Thickness of a film with (100) faces required for a target minimum direct gap in SnO2 (P4_2/mnm)

The question was at which thickness of a film with (100) faces the minimum direct gap of SnO2 (P4_2/mnm) reached 3.446 eV, within 0.020 eV. It was answered with HSE06@PBE calculations in GPAW 26.7.0. The crystal structures had been relaxed with PBEsol before these calculations. Runs were available for 4.8, 7.2, 9.5 and 11.9 Å, and only for these.

At 11.9 Å, the starting point, the result was 3.079 eV.

The first run used a setting at one end of the range and gave a value that was too low. The search therefore moved to the only side left and tried 7.2 Å, which gave 3.320 eV.

The step had been in the right direction but too short. The next run, at 4.8 Å, went further and gave 3.443 eV.

This was within the tolerance, and the search ended after three runs.